### A crystal with the wanted maximum zone-centre phonon frequency without LO shift among crystals of space group C2/m

You want to know which of 12 crystals of space group C2/m comes to a maximum zone-centre phonon frequency without LO shift of 381.7 cm⁻¹, give or take 20.0 cm⁻¹. I work through them one at a time with PET-OMat-S in UPET 0.3.1.

Each candidate's mean atomic mass, already known beforehand, is in the table below.

| candidate | mean atomic mass (u) |
|---|---|
| Cu3AuSn4 | 108 |
| Ni4WMo | 86 |
| CoNi4Si10 | 38 |
| Al3Ni2Cu3 | 49 |
| TiAl6Ni | 34 |
| TiNb4CN4 | 49 |
| Zn2Ni3Sn2 | 78 |
| Mg2As2O7 | 28 |
| FeCo2Te4 | 98 |
| TaAg5 | 120 |
| Ga2Pd3Sb2 | 100 |
| Ni7RuSi4 | 52 |

For crystals of space group C2/m, earlier results show the maximum zone-centre phonon frequency without LO shift mostly falling as the mean atomic mass rises. I use this to pick the next candidate.

I start with TaAg5, which gives 164.3 cm⁻¹. The result falls short, so a crystal with a lower mean atomic mass comes next. For Ni4WMo (86 u) I get 269.6 cm⁻¹. That is too low, so I take a crystal with a lower mean atomic mass next: Zn2Ni3Sn2, whose mean atomic mass is 78 u. It gives 238.8 cm⁻¹. Zn2Ni3Sn2 breaks the rule of thumb and lands further from the target. The mean atomic mass is only part of it. Since the result lies below the target, I pick Al3Ni2Cu3, whose mean atomic mass is lower at 49 u. It gives 372.8 cm⁻¹. This meets the target 381.7 cm⁻¹ within the tolerance, and the search ends with this crystal.